Using PBE in SIESTA, we look for the biaxial strain in the (110) plane that gives KMgF3 (cubic perovskite) a mean nearest-neighbour distance of 2.1861 Å, within 0.0009 Å. We are restricted to the settings -1, -0.5, 0, +0.5 and +1 %, since these are the only ones for which calculations can be run.

We begin at +1 % and obtain 2.2055 Å.
The value so far is too high. Since stretching a crystal usually moves its atoms apart, the next setting lies on the side that corrects this, and it is 0 %. It gives 2.2023 Å.
This is closer, but not yet close enough. Going further in the same direction, to -1 %, we obtain 2.1866 Å.
The target of 2.1861 Å is thus met within the tolerance, and the search ends.